**Sifting through films with (100) faces that contain antimony for a given work function**

Calculations with PBEsol in the unnamed plane-wave code are made one candidate at a time, to find which of 11 films with (100) faces that contain antimony has a work function of 3.654 eV, within 0.040 eV.

Earlier calculations already give the mean nearest-neighbour distance of each candidate, as the table shows.

```
candidate           crystal structure                     film  mean nearest-neighbour distance (Å)
SrCaSb(100)                    I4/mmm                   12.1 Å                               3.2513
InAu3BiSb(100)                 P2_1/m                   14.8 Å                               2.7752
Sn3Pb2Sb5(100)                      –  15 Å, Pb at the surface                               3.0217
YScSb(100)                     P4/nmm                    8.6 Å                               3.0103
InNi2AuPd2Sb2(100)                  –   7 Å, Au at the surface                               2.5012
InNi2Pd2SnSb2(100)                  –   7 Å, Sn at the surface                               2.5483
Fe2SbAs3(100)                       –  10 Å, Sb at the surface                               2.3431
ThSb2(100)                     P4/nmm                   10.9 Å                               3.0848
Hf2Ge2SbP(100)                      –    8 Å, P at the surface                               2.6768
Ga3Sb2N(100)                    I-4m2                    3.9 Å                               2.2471
Cu3SbSe4(100)                   I-42m                    8.4 Å                               2.3682
```

For films with (100) faces that contain antimony, earlier calculations suggest that the work function is mostly smaller when the mean nearest-neighbour distance is larger. The choice of candidates follows that trend.

The first candidate is Sn3Pb2Sb5(100), and its work function comes out as 4.089 eV. Above the target, then. Next in line is SrCaSb(100), chosen for its larger mean nearest-neighbour distance of 3.2513 Å, and it gives 2.890 eV. Going by a straight line through the last two results, the target should sit at a mean nearest-neighbour distance of about 3.1050 Å. Next comes ThSb2(100) (3.0848 Å), giving 4.065 eV. After three runs, the search ends without a match. Judging by the results so far and the rule that steered the search, the crystal being sought should have a mean nearest-neighbour distance between 3.0848 Å and 3.2513 Å, yet none of the untried candidates falls in that range. The nearest result came from ThSb2(100), at 4.065 eV.